Which strain along [010] under uniaxial stress brings the mean nearest-neighbour distance of ZrO2 (P2_1/c) to 2.1136 Å, within 0.0006 Å? Calculations with rigid-ion Morse in LAMMPS can answer this. No settings other than -1, 0, +1 and +2 % can be used for the runs.

At +2 %, the calculation gives 2.1149 Å. Because stretching a crystal usually moves its atoms apart, and the current value is too high, the appropriate next step is 0 %. The run there gives 2.1099 Å. The results at 0 % and +2 % are on either side of the target. A run at +1 %, in between, gave 2.1135 Å. This meets the target within the tolerance. The search is complete after three runs.